Candidates from a set of 10 crystals of space group P6_3/mmc are calculated in turn, with CHGNet 0.3.0 in the chgnet package, until one has a maximum zone-centre phonon frequency without LO shift within 10.00 cm⁻¹ of 86.96 cm⁻¹. Values of the mean nearest-neighbour distance from earlier calculations are given below for all candidates.

```
candidate  mean nearest-neighbour distance (Å)
Al                                      2.8375
TaC                                     2.1478
LiNbS2                                  2.5160
AlCuO2                                  1.8871
Ge                                      2.4915
Si                                      2.3634
Ca                                      3.9080
Ti2InC                                  2.3602
Li3P                                    2.4926
Sr                                      4.2645
```

Among crystals of space group P6_3/mmc, a larger mean nearest-neighbour distance has mostly gone with a lower maximum zone-centre phonon frequency without LO shift in earlier results. The choice of candidates follows this.

Ca is calculated first and gives a maximum zone-centre phonon frequency without LO shift of 129.28 cm⁻¹. To bring the value down, a candidate with a larger mean nearest-neighbour distance is taken: Sr, at 4.2645 Å. The result is 86.77 cm⁻¹. The target is reached with Sr, at 86.77 cm⁻¹, after two runs.